# Finding the biaxial strain in the (0001) plane at which C (P6_3/mmc) reaches a target mean nearest-neighbour distance

The task is to tune the biaxial strain in the (0001) plane for C (P6_3/mmc) until its mean nearest-neighbour distance is 1.426 Å, give or take 0.001 Å. Each run is an r2SCAN+rVV10 calculation in VASP. The setting is limited to a fixed set. It can take -1, -0.5, 0, +0.5 and +1 %, and nothing in between.

Starting at 0 % gives 1.418 Å.

So far the value is too low. Physics helps here: stretching a crystal usually moves its atoms apart. The next run therefore uses +0.5 % and gives 1.425 Å. That is close enough to 1.426 Å. We stop here.